## Finding the pressure that gives MgAu (CsCl type) a chosen melting point

Using PBEsol in VASP 6.6.1, we look for the pressure that brings the melting point of MgAu (CsCl type) to 1739.5 K, within 40.0 K. Melting was simulated with a machine-learned potential, and the result corrected to PBEsol. The runs are restricted to 0, 5, 10 and 15 GPa. No other settings can be used.

The first run, at 0 GPa, gives 1357.8 K. The first setting tried sits at the edge of the range, and the result was too low. Only settings on one side are left to try. 5 GPa comes next and yields 1727.4 K. That is within the tolerance, and the search is complete.